This section searches 16 sulfur-doped crystals for a substitution energy of 3.27 eV, with a tolerance of 0.30 eV. The substitution energy of each candidate is computed in turn with the unnamed plane-wave code at the r2SCAN+rVV10 level.

For each candidate, the distance to the site's neighbours is already known from earlier calculations and is shown in the table.

```
candidate   crystal structure                                                              defect  mean distance to neighbours (Å)
BaCd2P2                 P-3m1                                           S-doped, cell of 30 atoms                            2.802
HfTi2N3                  P2/m                                           S-doped, cell of 24 atoms                            2.371
CaV2O6                   C2/m                                           S-doped, cell of 54 atoms                            2.062
GeBi4Te7                P-3m1                                           S-doped, cell of 36 atoms                            2.761
Si3N4                  P6_3/m                                           S-doped, cell of 42 atoms                            2.164
GeBi2Te4                 R-3m                                           S-doped, cell of 28 atoms                            2.757
BN                   wurtzite                                           S-doped, cell of 72 atoms                            1.785
BaAl2O4                P6_322                                           S-doped, cell of 42 atoms                            2.228
LiNbO3                    R-3                                           S-doped, cell of 40 atoms                            2.389
Sc2InN3                 P-3m1                                           S-doped, cell of 24 atoms                            2.428
WMo2Te4Se2               P3m1                                           S-doped, cell of 63 atoms                            2.398
Ti2O                CdI2 type                                           S-doped, cell of 27 atoms                            2.267
BaGeB2O6                  R-3                                           S-doped, cell of 40 atoms                            1.820
NbW3Se8                 P-6m2                                           S-doped, cell of 36 atoms                            2.416
LiCl                     Immm  S-doped, +1.5% biaxial strain in the (110) plane, cell of 54 atoms                            2.581
HfTi7N4                  Amm2                                           S-doped, cell of 24 atoms                            2.268
```

Earlier results for sulfur-doped crystals show that those with a larger distance to the site's neighbours mostly have a lower substitution energy. This was used to guide the choice.

For the first candidate, S-doped Si3N4, the result is 6.10 eV. The result is too high, so a crystal with a larger distance to the site's neighbours is chosen next: S-doped Sc2InN3, with 2.428 Å. It gives 1.54 eV. From the last two results, a linear estimate gives roughly 2.328 Å for the distance to the site's neighbours. The candidate left that comes nearest is S-doped HfTi2N3 (2.371 Å). It gives 2.89 eV. Too low a value calls for a smaller distance to the site's neighbours. The next candidate, S-doped HfTi7N4 with 2.268 Å, gives 1.83 eV. The result for S-doped HfTi7N4 moved away from the target, against the rule of thumb. The distance to the site's neighbours therefore does not determine the result alone. Because the result is too low, S-doped BaAl2O4 is calculated next, as its distance to the site's neighbours of 2.228 Å is smaller. It gives 3.51 eV. Since the result agrees with 3.27 eV, this crystal is the one that was looked for.